The biaxial strain in the (11-20) plane is sought at which Zn2SiSnO6 (R3) has a band gap of 2.481 eV, within 0.030 eV, using calculations with r2SCAN in the unnamed code. Calculations are available only at 0, +1.2, +2.4 and +3.6 %.

The search starts at +3.6 %, which gives 2.278 eV.

The value from the first run, made at an extreme setting, lies below the target. With the search thus confined to one side, +1.2 % follows and gives 2.677 eV.

By a linear estimate from the last two runs, the target lies at about +2.4 %. The nearest setting, +2.4 %, yields 2.480 eV.

The search thus ends after three runs, the target of 2.481 eV being met within the tolerance.